The task is to find the biaxial strain in the (100) plane at which the density of Ga4SbAsP2 (Pmm2) reaches 4.65 g/cm³, within 0.01 g/cm³. Each run is a PBE calculation in VASP. The set of permitted settings is limited to -2, -1, 0, +1 and +2 %.

Starting at 0 %, the run returns 4.72 g/cm³.

+2 % is chosen next because the value is too high and stretching a crystal usually lowers its density. The calculation returns 4.58 g/cm³.

The linear estimate from the last two runs is about +1.0 %. The run at +1 %, the closest available setting, gives 4.65 g/cm³.

This value is close enough to the target, and the search stops here.